# Finding the biaxial strain in the (010) plane at which Cd3Te2Se (Imm2) reaches a target volume per atom

Sought: the biaxial strain in the (010) plane that brings the volume per atom of Cd3Te2Se (Imm2) to 32.535 Å³, within 0.050 Å³. Each run uses WC in SIESTA. Runs are restricted to -1.5, -0.75, 0, +0.75 and +1.5 %, and the search is confined to these settings.

A first run at -1.5 % yields 31.834 Å³. It is known that stretching a crystal usually gives it more volume. Because the current value is too low, the next run used 0 % and obtained 32.286 Å³. Drawing a straight line through the last two results puts the target near +0.83 %. The run at +0.75 %, the nearest setting, gives 32.507 Å³. This is within the tolerance. The search is complete after three runs.

Taken together, the runs form the sequence shown in the table below, from first to last.

```
strain (%)	volume per atom (Å³)
-1.5	31.834
0	32.286
0.75	32.507
```